### Matching a required band gap within crystals of space group P2

Among 10 crystals of space group P2, a crystal with a band gap of 1.59 eV (tolerance 0.06 eV) is sought. Candidates are calculated one after the other with r2SCAN+rVV10 using VASP 6.6.1. Prior to these calculations, all structures were relaxed using PBE+D3(BJ). The candidates are listed below together with their known mean atomic mass.

| candidate | mean atomic mass (u) |
|---|---|
| HfTiI8 | 124 |
| HfTiCl8 | 51 |
| ScTaCl8 | 51 |
| YTaCl8 | 55 |
| YTaBr8 | 91 |
| ZrHfCl8 | 55 |
| TaSbCl8 | 59 |
| TaAlCl8 | 49 |
| NbSbCl8 | 50 |
| NbBiCl8 | 59 |

For crystals of space group P2, a smaller band gap has mostly been found together with a higher mean atomic mass in earlier results, and candidates are chosen on this basis. A first calculation is made for NbBiCl8, giving 1.96 eV. Too high a value calls for a higher mean atomic mass, and YTaBr8, with 91 u, is calculated next, yielding 1.64 eV. This crystal is accordingly taken as the one that was looked for, and no further crystals are examined.